**Finding the biaxial strain in the (100) plane that gives BaCaMg4P4 (P2/m) a set band gap**

For BaCaMg4P4 (P2/m), the biaxial strain in the (100) plane that gives a band gap of 1.040 eV, within 0.007 eV, is sought with PBEsol calculations in VASP 6.6.1. Only the settings 0, +1, +2 and +3 % are available for runs.

Run one: +3 %, with 0.990 eV. The first run used the extreme setting and gave a value that is too low, so only settings on one side remain. The next is +1 %, which gives 1.091 eV.

A linear estimate from the last two runs puts the target near +2.0 %. The closest setting, +2 %, yields 1.041 eV. This is within tolerance of the target, 1.040 eV, and the search ends after three runs.